Search for a specified volume per atom among crystals of two elements

Which of 15 crystals of two elements has a volume per atom of 17.0 Å³, to within 0.6 Å³? To answer this, the volume per atom is calculated for individual candidates in turn, using WC in SIESTA.

The mean atomic masses of the candidates are known beforehand and are tabulated below.

| candidate | structure | mean atomic mass (u) |
|---|---|---|
| BaCa | CsCl type | 88.70 |
| SiC | Pm | 20.05 |
| Si9Ge | I-4 | 32.54 |
| NiCu7 | Fm-3m | 62.94 |
| RbO | P6_3/mmc | 50.73 |
| Pd2Pt | I4/mmm | 135.97 |
| MoO2 | P4_2/mnm | 42.65 |
| PbF2 | Pnma | 81.73 |
| NaH | rock salt | 12.00 |
| LiAg | I4_1/amd | 57.41 |
| BAs | zinc blende | 42.87 |
| ScAg2 | I4/mmm | 86.90 |
| InP | zinc blende | 72.90 |
| B6P | R-3m | 13.69 |
| Li3Ag | Fm-3m | 32.17 |

Within crystals of two elements, earlier results show a larger volume per atom for most of those with a higher mean atomic mass. This serves as a guide in choosing among the candidates.

A first calculation, for MoO2, gives 10.9 Å³. To raise the result, the next crystal has a higher mean atomic mass: NiCu7, at 62.94 u. Its calculation gives 11.1 Å³. Since the result falls short of the target, the next candidate should have a higher mean atomic mass. This is ScAg2 (86.90 u), which gives 18.1 Å³. From a straight line through the previous two results, the target should lie at a mean atomic mass of about 83.13 u. The nearest remaining crystal, PbF2 (Pnma) at 81.73 u, gives 15.8 Å³. After four runs, no untried candidate lies within the expected range of mean atomic mass, which runs from 81.73 u to 86.90 u. The nearest value recorded was 18.1 Å³, for ScAg2. The search therefore ends here without a result.